In this example we search 13 crystals that contain copper for a formation energy of 0.1368 eV/atom, allowing 0.0300 eV/atom, and we calculate the formation energy of one candidate at a time with PBEsol in Quantum ESPRESSO. To steer the search we use the mean atomic mass, which is already known for every candidate, as shown in the table below.

```json
[
  {"candidate": "Li2CuPb (F-43m)", "mean atomic mass (u)": 71},
  {"candidate": "Cu6Pt (R-3m)", "mean atomic mass (u)": 82},
  {"candidate": "Cu2SO (P2_1/m)", "mean atomic mass (u)": 44},
  {"candidate": "Cu7AgO4 (C2/m)", "mean atomic mass (u)": 51},
  {"candidate": "NiCu3Pt (P3m1)", "mean atomic mass (u)": 89},
  {"candidate": "KLi2CuS2 (P-6m2)", "mean atomic mass (u)": 30},
  {"candidate": "Al4CuIr (P4/mmm)", "mean atomic mass (u)": 61},
  {"candidate": "AlCu3 (Cu3Au type)", "mean atomic mass (u)": 54},
  {"candidate": "BaLaCuBO5 (P4bm)", "mean atomic mass (u)": 48},
  {"candidate": "ZnCu3Pd2 (P-3m1)", "mean atomic mass (u)": 78},
  {"candidate": "CuCl (wurtzite)", "mean atomic mass (u)": 49},
  {"candidate": "Cu9Au2Pt (P-3m1)", "mean atomic mass (u)": 97},
  {"candidate": "InCuH2O2 (C2)", "mean atomic mass (u)": 35}
]
```

Within crystals that contain copper, earlier results show that a higher formation energy is mostly found together with a higher mean atomic mass, and we let this guide the choice.

We start with NiCu3Pt, whose formation energy comes out as 0.1832 eV/atom.

Since the result is too high, ZnCu3Pd2 comes next. Its mean atomic mass of 78 u is lower. The calculation gives -0.1654 eV/atom.

The straight line through the two most recent results reaches the target at a mean atomic mass of about 88 u. Choosing the nearest remaining crystal, Cu6Pt with 82 u, we find -0.0208 eV/atom.

At this point the search can go no further. The rule we have followed, together with what the calculations have shown, puts the mean atomic mass of the wanted crystal somewhere between 82 u and 89 u, yet none of the remaining candidates lies there. Of everything computed in the three runs, the value for NiCu3Pt came closest, at 0.1832 eV/atom.